This section determines, by PBEsol calculations in Quantum ESPRESSO, the thickness of a hydrogen-capped film with (110) faces that brings the electron affinity of Si (diamond) to 3.637 eV with a tolerance of 0.040 eV. Runs may be carried out at 3.8, 5.8, 7.7 and 9.6 Å, and at no other settings.

The search begins at 3.8 Å, where the value is 3.036 eV. Next is 7.7 Å, which gives 3.632 eV. It was chosen because the first run, at an extreme of the range, gave a value below the target, so only one side of the range was left to search. This falls within tolerance, so the search is complete after two runs.